The task is to pick out, from 9 films with (010) faces, a crystal whose electron affinity is 6.123 eV within 0.030 eV. Candidates are run one after another with PBEsol in VASP 6.6.1. The candidates and their band gaps, known from earlier runs:

<table>
<tr><th>candidate</th><th>crystal structure</th><th>film</th><th>band gap (eV)</th></tr>
<tr><td>In2O3(010)</td><td>Pbcn</td><td>11.1 Å</td><td>0.321</td></tr>
<tr><td>Cd4TeSeS2(010)</td><td>Cm</td><td>4.3 Å</td><td>2.279</td></tr>
<tr><td>Al5SbAs2P2(010)</td><td>Imm2</td><td>8.1 Å</td><td>0.553</td></tr>
<tr><td>ZnAsS(010)</td><td>Pnma</td><td>3.7 Å</td><td>1.093</td></tr>
<tr><td>AlGa2As3(010)</td><td>Cm</td><td>18.1 Å</td><td>0.815</td></tr>
<tr><td>MgSiP2(010)</td><td>Pna2_1</td><td>4.0 Å</td><td>1.653</td></tr>
<tr><td>CdHg2Te3(010)</td><td>Imm2</td><td>6.9 Å</td><td>1.016</td></tr>
<tr><td>Al3In2As4P(010)</td><td>Imm2</td><td>4.1 Å</td><td>1.593</td></tr>
<tr><td>GeSnN2(010)</td><td>Ima2</td><td>3.8 Å</td><td>0.867</td></tr>
</table>

For films with (010) faces, a larger band gap has mostly gone with a smaller electron affinity in earlier results. This guides the choice here.

Started with GeSnN2(010). Its electron affinity comes out at 4.136 eV.

The value is too low, so the next pick has a smaller band gap. In2O3(010), with 0.321 eV, gives 6.138 eV.

Match found: this is the crystal that was looked for. Search closed.